The task was to determine the strain along [001] under uniaxial stress that brings the volume per atom of GaIn2N3 (Cm) to 13.88 Å³ within 0.01 Å³. I used PET-MAD-S 1.6+D3(BJ) in UPET for this. As it stands, we can compute results at -2.4, -1.2, 0, +1.2 and +2.4 % and at no other settings.

The starting point was 0 %, where the result was 13.94 Å³.

It is known that stretching a crystal usually gives it more volume. As the value was too high, the next run used -2.4 %, and the result was 13.82 Å³.

The last two runs, joined by a straight line, suggest about -1.2 %. At -1.2 %, the nearest setting available, the result was 13.88 Å³.

As this is within the tolerance, no further runs were needed. The search took three runs in total.